To find where the minimum optical phonon frequency of MgZn2O3 (P-3m1) comes to 106.8 cm⁻¹, within 0.6 cm⁻¹, we vary the biaxial strain in the (0001) plane and calculate each setting with PBEsol in VASP. Each candidate setting must come from this list: 0, +1.5, +3 and +4.5 %.

The first run, at 0 %, gives 119.7 cm⁻¹. The search starts at an extreme setting, and the value there is too high. That leaves only one direction to go. Setting +1.5 % comes next and yields 113.4 cm⁻¹. A straight line through the last two runs reaches the target at about +3.1 %. The nearest available setting is +3 %, and it gives 109.3 cm⁻¹. Drawing a straight line through the two latest points puts the target near +3.9 %. At +4.5 %, the nearest setting we can use, the value is 106.9 cm⁻¹. This result lies close enough to the target of 106.8 cm⁻¹, and the search ends after four runs.